## Biaxial strain in the (001) plane and the minimum direct gap of ScAl2InO6 (P2_1/c)

The task is to find the biaxial strain in the (001) plane at which ScAl2InO6 (P2_1/c) has a minimum direct gap of 1.88 eV, to within 0.01 eV. Calculations with PBE, run in the unnamed code, are used for this. Runs can be carried out at -1, -0.5, 0, +0.5 and +1 %, and at no other setting.

The first run, at 0 %, gives 1.94 eV. With the value above the target and no trend yet known, the next run is at −0.5 %. It yields 2.00 eV. From a linear estimate based on the last two runs, the target should be reached at roughly +0.50 %. The nearest available setting is +0.5 %, so the next run is made there. It gives 1.88 eV. The target is reached within the tolerance after three runs, and the search ends here.

The following table gives the runs in the sequence in which they were carried out.

```
strain (%)  minimum direct gap (eV)
0                              1.94
−0.5                           2.00
0.5                            1.88
```